**The minimum direct gap of crystals that contain gallium and the closest match to a target**

The task is to find, among 15 crystals that contain gallium, one with a minimum direct gap of 0.87 eV within 0.10 eV. Candidates are calculated one by one with rSCAN in VASP 6.6.1. Earlier calculations give the mean nearest-neighbour distance of each candidate:

```
candidate,mean nearest-neighbour distance (Å)
Sc2GaInN4 (I-4m2),2.1683
GaInCu2O4 (P-3m1),1.9053
GaAlSb2 (R3m),2.6619
GaAlSb2 (P-4m2),2.6659
GaSb (zinc blende),2.6565
YGa2N3 (P-3m1),2.2027
GaIn2P3 (P3m1),2.4530
Ga5Sb4As (I-4m2),2.6085
LiGaTe2 (I-42d),2.6662
Ga4As3P (Amm2),2.4092
ScGaN2 (R-3m),2.1680
AlGa2N3 (Imm2),1.9050
Al3Ga3In2N8 (Pm),1.9289
Ga4SbAs3 (P-43m),2.4956
Al3GaAs2P2 (R3m),2.3904
```

For crystals that contain gallium, earlier results link a larger mean nearest-neighbour distance to a smaller minimum direct gap in most cases. The choice of the next candidate follows this trend.

The search starts with Ga4As3P, which gives 1.16 eV. The result is too high. A crystal with a larger mean nearest-neighbour distance follows, Ga4SbAs3 at 2.4956 Å, and gives 0.37 eV. Drawing a straight line through the last two results gives a mean nearest-neighbour distance of about 2.4409 Å. GaIn2P3, with 2.4530 Å, lies nearest and yields 0.94 eV. This is the crystal that was looked for, and the search stops here.